### Finding a wanted band gap among crystals of space group I-4m2

This section looks for a band gap of 1.951 eV among 10 crystals of space group I-4m2, with a tolerance of 0.040 eV. Calculations use r2SCAN+D3(BJ) in GPAW 26.7.0 and are done one by one. Relaxation of the structures was done earlier with PBE, not with the method used here.

The table below gives the known mean atomic mass for each candidate.

```
candidate   mean atomic mass (u)
Al2GaP3                       36
GaIn2As2P                     80
AlGa2SbAs2                    73
AlGa2SbP2                     58
Ga3BiAs2                      95
Ga3Sb2P                       81
AlGa2As3                      65
AlIn2As2P                     73
Ga3SbAs2                      80
Al2GaP2N                      33
```

Earlier results for crystals of space group I-4m2 show that those with a higher mean atomic mass mostly have a smaller band gap. This guides the choice.

1. First candidate: AlGa2As3. Result: 1.142 eV.
2. This is too low. A crystal with a lower mean atomic mass is next: Al2GaP3, with 36 u. It gives 1.964 eV.

This is the crystal sought. The search ends after two runs.